Matching a desired Fermi velocity among crystals that contain palladium

The task is to pick out, among 14 crystals that contain palladium, one with a Fermi velocity of 7.24 ×10⁵ m/s, within 0.20 ×10⁵ m/s. Each candidate is calculated in turn with revTPSS in VASP. Before these calculations, the crystal structures had been relaxed with a different method, PBE. Each candidate comes with a known mean atomic mass, collected in the table below.

\begin{tabular}{lrr}
\hline
candidate & structure & mean atomic mass (u) \\
\hline
PdRuSiGe & P4mm & 77.05 \\
CoNiPd & P-6m2 & 74.68 \\
TaPd3 & I4/mmm & 125.05 \\
Fe2CoPd & P-6m2 & 69.26 \\
NiPdSn2 & P-3m1 & 100.63 \\
Fe2CoPd & P4/mmm & 69.26 \\
CoPd & R-3m & 82.68 \\
Pd3Ge & Cu3Au type & 97.97 \\
PdPtBiSb & P3m1 & 158.06 \\
PdWSi & I4mm & 106.12 \\
Mn2ZnPd & P4/mmm & 70.42 \\
PdPtSbAs & P3m1 & 124.55 \\
NaPdPtSb & P3m1 & 111.56 \\
FePd & R-3m & 81.13 \\
\hline
\end{tabular}

Past results for crystals that contain palladium suggest that a higher mean atomic mass mostly comes with a higher Fermi velocity. The search leans on that tendency when picking candidates. The first candidate is Fe2CoPd (P-6m2), and its Fermi velocity comes out at 2.31 ×10⁵ m/s. The value lies below the target. A higher mean atomic mass is needed, and TaPd3, with 125.05 u, gives 5.21 ×10⁵ m/s. Being too low, the result points towards a higher mean atomic mass, so PdPtBiSb is tried next. Its mean atomic mass is 158.06 u, and it yields 7.06 ×10⁵ m/s. That falls inside the tolerance, so this is the crystal the search set out to find.